## Setting the biaxial strain in the (0001) plane to obtain a target volume per atom for ReO3 (P6_322)

In this exercise we ask at which biaxial strain in the (0001) plane the volume per atom of ReO3 (P6_322) reaches 10.85 Å³, within 0.04 Å³. We answer the question with PBEsol calculations in the unnamed code. Only -3, -1.5, 0, +1.5 and +3 % are available as settings for the runs, and any answer must be chosen from among them.

The first calculation, at +1.5 %, yields 11.52 Å³.

Since the value is too high and stretching a crystal usually gives it more volume, there is no need to test settings on the other side. The next run, at -1.5 %, produces 11.09 Å³.

A linear estimate from the last two runs puts the target at roughly -3.2 %. The nearest setting available is -3 %, which gives 10.88 Å³.

The result is within the accepted tolerance, so we can stop.